The aim is to find the thickness of a film with (11-20) faces at which NaCaLaI6 (P312) has an ionisation energy of 6.410 eV, to within 0.005 eV. Runs are made with PBE in VASP 6.6.1. Possible runs are restricted to the settings 4, 7.9, 11.9 and 15.9 Å.

The first run, at 11.9 Å, gives 6.394 eV. This is too low, and one run does not show which way to go, so a second run is made at 7.9 Å. It gives 6.350 eV.

The value moved further from the target, so the next setting, 15.9 Å, lies on the other side. It gives 6.407 eV. Since this lies within the tolerance, the setting is accepted and the search ends.